Locating the biaxial strain in the (0001) plane at which ZnSiN2 (P3m1) reaches a target minimum direct gap

For ZnSiN2 (P3m1), we vary the biaxial strain in the (0001) plane until the minimum direct gap matches 0.972 eV within 0.020 eV. All runs use PBEsol+U in VASP. The available settings are limited to -2, -1, 0, +1 and +2 %.

We start at -1 % and obtain 1.216 eV. The value exceeds the target. To find the direction, we run a second calculation at 0 %, which gives 1.131 eV.

From a straight line through the two most recent runs, the target lies at roughly +1.9 %. At +2 %, the closest available setting, we find 0.931 eV. The runs at 0 % and +2 % fall on either side of the target. We choose +1 %, between them, and find 1.035 eV. The target of 0.972 eV falls between the results of the adjacent settings +1 % and +2 %. Both miss the tolerance, so the search finds no suitable setting. The best of the two is +2 %, which gives 0.931 eV, and a straight line between the results meets the target at about +1.6 %.